Using PET-OMAD-S in UPET, we went through 12 crystals of three elements one candidate at a time, looking for one with a minimum optical phonon frequency of 53 cm⁻¹, within 5 cm⁻¹. We start from the bulk modulus values of the candidates, which earlier calculations have already provided.

```
candidate	structure	bulk modulus (GPa)
SnPbTe2	R-3m	39.9
BaAgAs	P-6m2	48.9
GaCd3N	Pm-3m	73.5
ZnCdTe2	R3m	42.1
MgPb3S4	R-3m	58.1
InAgAu4	R3	137.4
Al3CuAg	Cm	99.3
Li2RuSb2	Cmcm	44.2
NbVN2	P-6m2	304.7
YSc2N3	P-3m1	187.1
YInN2	C2/m	165.1
Ga6AsP5	Cm	75.5
```

We are guided by earlier results for crystals of three elements, in which a higher bulk modulus mostly came with a higher minimum optical phonon frequency.

We begin with SnPbTe2, whose minimum optical phonon frequency comes out at 36 cm⁻¹. Being below the target, this calls for a candidate with a higher bulk modulus. MgPb3S4, at 58.1 GPa, gives 39 cm⁻¹. A straight line through the last two results puts the target at a bulk modulus of about 143.0 GPa. Of the candidates left, InAgAu4 comes nearest, with 137.4 GPa, and it gives 56 cm⁻¹. The result falls within the tolerance, so this is the crystal the search was after.